**Screening films that contain tin by electron affinity**

Which of 10 films that contain tin has an electron affinity of 2.5 eV, within 0.1 eV? The electron affinity is calculated for one candidate at a time, with r2SCAN+D3(BJ) in the unnamed code. Earlier calculations give the band gap of each candidate. The table lists them.

| candidate | crystal structure | film | band gap (eV) |
|---|---|---|---|
| Li2SnF6(10-10) | P-31m | 17.5 Å | 6.4 |
| SiSn(10-10) | wurtzite | 11.0 Å, H-capped | 1.0 |
| SiGeSnN4(010) | P2_1/m | 7.8 Å | 0.5 |
| Mg2SnS3(10-10) | P-3m1 | 9.8 Å | 1.3 |
| Zn2GeSnAs4(100) | I-4 | 14.4 Å | 0.6 |
| Ag2SnSeS2(100) | Cmc2_1 | 18.3 Å | 0.9 |
| SnO2(100) | rutile | 9.7 Å | 2.2 |
| Sr2SnO4(110) | Cmce | 13.0 Å | 2.9 |
| BeSnP2(110) | I-42d | 7.6 Å | 0.9 |
| Sr2HfSnO6(100) | I4/m | 5.6 Å | 3.6 |

Earlier results for films that contain tin show a trend. Those with a larger band gap mostly have a smaller electron affinity. This guides the choice.

1. We start with Zn2GeSnAs4(100). The result is 4.6 eV.
2. That is too high. So a crystal with a larger band gap comes next: Sr2HfSnO6(100), whose band gap is 3.6 eV. It gives 2.1 eV.
3. By a straight line through the last two points, the target needs a band gap near 3.1 eV. Sr2SnO4(110) is closest, at 2.9 eV, and gives 2.5 eV.

That is close enough to 2.5 eV. The search ends after three runs.